# Identifying one of the films that contain indium with a specified ionisation energy

Target for this search: an ionisation energy of 6.598 eV, within 0.070 eV, among 17 films that contain indium. The candidates are calculated one by one with r2SCAN in GPAW. The crystal structures were relaxed beforehand with PBE. For each candidate, the band gap is available from earlier work and is summarised here.

| candidate | crystal structure | film | band gap (eV) |
|---|---|---|---|
| CsInI2(10-10) | P-3m1 | 4.5 Å | 2.5 |
| InAs(110) | zinc blende | 13.1 Å | 0.8 |
| In2SbP(110) | – | 8 Å, Sb at the surface | 0.9 |
| Al5Ga5In5As9P6(010) | – | 10 Å, P at the surface | 1.1 |
| GaInAsP(11-20) | R3m | 8.3 Å | 1.6 |
| InP(110) | zinc blende | 6.3 Å | 0.9 |
| GaIn2As2P(11-20) | P3m1 | 6.3 Å | 0.8 |
| GaInP2(11-20) | P3m1 | 8.1 Å | 2.0 |
| CuInS2(110) | I-42d | 9.9 Å | 0.8 |
| AlGaInAs3(010) | – | 10 Å, As at the surface | 1.1 |
| GaInS3(010) | Cm | 7.7 Å | 2.3 |
| In4SbAsP2(010) | Cm | 6.6 Å | 0.8 |
| In2SbAs(11-20) | R3m | 4.5 Å | 1.5 |
| In2Se3(0001) | R-3c | 9.4 Å | 1.4 |
| InCuTe2(110) | I-42d | 4.5 Å | 1.1 |
| AlIn4As5(010) | Cm | 8.6 Å | 1.3 |
| In3AsP2(100) | I-4m2 | 8.5 Å | 1.3 |

Previous results for films that contain indium point to a common tendency, namely that a larger band gap mostly accompanies a higher ionisation energy. This informs the choice.

The first calculation, for InAs(110), yielded 5.114 eV. As the value is too low, the search moved to a larger band gap, choosing GaInS3(010) (2.3 eV). The calculation gave 6.613 eV. This identifies the crystal in question, and no further candidates were examined.